### Selection from crystals of space group R-3m by density

It was to be found which of 11 crystals of space group R-3m reaches a density of 7.117 g/cm³, within 0.070 g/cm³. For this, the candidates were calculated one at a time with PBEsol, using GPAW. The following table lists the mean atomic mass of each candidate, as already known:

```
candidate  mean atomic mass (u)
Zr2CN                      52.1
LaCo2Si                    71.2
LiSbS2                     48.2
TlCuF4                     57.3
YNb                        90.9
CuW                       123.7
NaRhO2                     39.5
CdPbSe2                   119.4
InAlN2                     42.5
AgSbSe2                    96.9
Al4CuPt                    61.1
```

For crystals of space group R-3m, a higher mean atomic mass has been found in earlier results to go mostly with a higher density. The choice was guided by this.

First, LaCo2Si was calculated, with a result of 7.011 g/cm³.

To bring the result up, YNb was taken next, as its mean atomic mass of 90.9 u is higher. It gave 6.753 g/cm³.

The result for YNb moved away from the target, against the rule of thumb, so the mean atomic mass is not all that counts. The search was continued. To bring the result up, AgSbSe2 was taken next, as its mean atomic mass of 96.9 u is higher. It gave 7.072 g/cm³.

This lies within the tolerance, and the search was stopped after three runs, with this crystal as the result.